Value of the biaxial strain in the (100) plane for a chosen density in Ba2TiSnO6 (P4/mmm)

The task is to find the biaxial strain in the (100) plane at which Ba2TiSnO6 (P4/mmm) has a density of 6.542 g/cm³, within 0.010 g/cm³, using PBE in the unnamed code. Calculations are available only at the following settings: -2.4, -1.6, -0.8 and 0 %.

A first run is made at 0 %. It gives 6.476 g/cm³. It is known that stretching a crystal usually lowers its density. As the value is too low, the search moves to −1.6 % and obtains 6.612 g/cm³. Drawing a straight line through the last two results puts the target near −0.78 %. At −0.8 %, the nearest setting, the value is 6.544 g/cm³. With this value inside the tolerance, the search is complete after three runs.